This search goes through 13 films that contain palladium to find a maximum atomic spin moment of 2.943 μB within 0.100 μB. The calculations use PBEsol in GPAW 26.7.0, one candidate at a time.

The density of states near the Fermi level of each candidate is known from earlier calculations. The values are listed below.

```
candidate       crystal structure                     film  DOS within 0.2 eV of the Fermi level (states/eV per atom)
Fe2Co4Pd3(001)                  –  12 Å, Fe at the surface                                                        1.2
Ni3Pd2Pt(100)                   –  13 Å, Pt at the surface                                                        1.7
Co3Pd2(001)                  C2/m                   12.3 Å                                                        1.1
Fe3Pd(110)                  Fm-3m                    6.2 Å                                                        1.0
Co4PdIr(110)                    –   7 Å, Ir at the surface                                                        1.3
CoPdSn2(10-10)              P-3m1                    3.4 Å                                                        1.2
MnPdTe2(11-20)              P-3m1                    6.2 Å                                                        0.5
Co5Pd(110)                 P4/mmm                    3.6 Å                                                        1.1
Mn2CoPd(110)               P4/mmm                    6.2 Å                                                        1.0
Ni2CuPd(001)                    –   9 Å, Cu at the surface                                                        1.5
MnCoNiPd(110)                Pmm2                    6.4 Å                                                        1.0
FePd3(111)             Cu3Au type                    8.8 Å                                                        0.8
Ni2Pd(100)                   Immm                    3.9 Å                                                        1.8
```

The choice of candidates is guided by earlier results for films that contain palladium. In these, the maximum atomic spin moment is mostly smaller when the density of states near the Fermi level is higher. Candidate 1 is Mn2CoPd(110). Its maximum atomic spin moment is 3.571 μB. Since the value is too high, Fe2Co4Pd3(001) is taken next for its higher density of states near the Fermi level of 1.2 states/eV per atom. The result is 2.950 μB. This crystal is the one that was sought. Its value matches the target of 2.943 μB within the tolerance.